Li2InNi (F-43m): adjusting biaxial strain in the (111) plane to reach a set Fermi velocity

The Fermi velocity of Li2InNi (F-43m) should come to 6.945 ×10⁵ m/s, within 0.010 ×10⁵ m/s. The biaxial strain in the (111) plane that achieves this is sought with PBEsol in GPAW. At -2.4, -1.2, 0, +1.2 and +2.4 % a run is possible, and at no other setting.

Run one: 0 %, giving 6.839 ×10⁵ m/s. That is too low. One run cannot show which way to go, so a second one follows at +2.4 %. It gives 6.640 ×10⁵ m/s. By a linear estimate, the target lies near -1.3 %. The next run uses the nearest setting, -1.2 %, and returns 6.911 ×10⁵ m/s. The change helped but did not suffice. At -2.4 %, further along, the value is 6.970 ×10⁵ m/s. No setting hits the target. -2.4 % and -1.2 % are neighbours, and 6.945 ×10⁵ m/s lies between their results, but neither result is within the tolerance. Closest is -2.4 %, with 6.970 ×10⁵ m/s. A straight line between the two reaches 6.945 ×10⁵ m/s at about -1.9 %.